## Searching crystals of space group Cm that contain selenium for a chosen shear modulus

The search ran over 12 crystals of space group Cm that contain selenium, looking for a shear modulus of 14.0 GPa within 0.5 GPa. Candidates were calculated one after another with PET-MAD-S 1.6 in UPET 0.3.1.

The table below gave the mean nearest-neighbour distance for every candidate, taken from earlier calculations.

```
candidate      mean nearest-neighbour distance (Å)
Ga4Te2SeS3                                  2.3708
Zn6Cd2SeS7                                  2.3674
Hg10TeSe8S                                  2.6650
Zn10TeSe8S                                  2.4373
Cd10TeSe8S                                  2.6414
Zn3Cd2SeS4                                  2.3885
Mg7Te5SeS                                   2.6576
Sn4Se3S5                                    2.6157
Zn4HgSe2S3                                  2.3873
ZnCd3Te2SeS                                 2.5447
Cd6TeSe5                                    2.6693
Mg3ZnCd2Se3S3                               2.4618
```

The choice was guided by earlier results for crystals of space group Cm that contain selenium, where those with a larger mean nearest-neighbour distance mostly had a lower shear modulus.

First up was Mg3ZnCd2Se3S3. Its shear modulus was 20.1 GPa. The value was too high. Next came Sn4Se3S5, a crystal with a larger mean nearest-neighbour distance (2.6157 Å), and it gave 25.9 GPa. For Sn4Se3S5 the value went the wrong way, which showed that mean nearest-neighbour distance did not tell the whole story. The search continued. To bring the value down, the next pick had a larger mean nearest-neighbour distance. It was Cd6TeSe5, whose mean nearest-neighbour distance was 2.6693 Å, and the result was 14.3 GPa. That matched the target of 14.0 GPa, and the search ended after three runs.